The question is which of 13 crystals of two elements has a longitudinal speed of sound of 3.2 km/s, within 0.1 km/s. The longitudinal speed of sound is calculated with PET-OMat-S in UPET, one candidate at a time. Earlier calculations give the mean nearest-neighbour distance of each candidate, as listed in the table below.

| candidate | mean nearest-neighbour distance (Å) |
|---|---|
| Co9Pd (Amm2) | 2.461 |
| AlCo (CsCl type) | 2.469 |
| CeY (R-3m) | 3.512 |
| Mg2Pb (antifluorite) | 2.993 |
| CaSi2 (P4_332) | 2.615 |
| TiO (Pm-3m) | 2.036 |
| SnSb (rock salt) | 3.090 |
| Cu3Se2 (P4mm) | 2.454 |
| Fe6Co (C2/m) | 2.455 |
| Si3Sn5 (P-43m) | 2.676 |
| TiAs (NiAs type) | 2.610 |
| Ti3Cu (Pm-3n) | 2.570 |
| Co3Ge (Cu3Au type) | 2.523 |

Earlier results for crystals of two elements show that those with a larger mean nearest-neighbour distance mostly have a lower longitudinal speed of sound, and this guides the choice of candidates.

1. The first candidate is CaSi2, with a calculated longitudinal speed of sound of 5.9 km/s.
2. Since the result lies above the target, the next candidate should have a larger mean nearest-neighbour distance. The crystal SnSb, with 3.090 Å, gives 3.5 km/s.
3. That is too high, so a crystal with a larger mean nearest-neighbour distance is chosen next: CeY, whose mean nearest-neighbour distance is 3.512 Å. It gives 3.2 km/s.

With this the result falls inside the tolerance, which identifies the crystal that was looked for.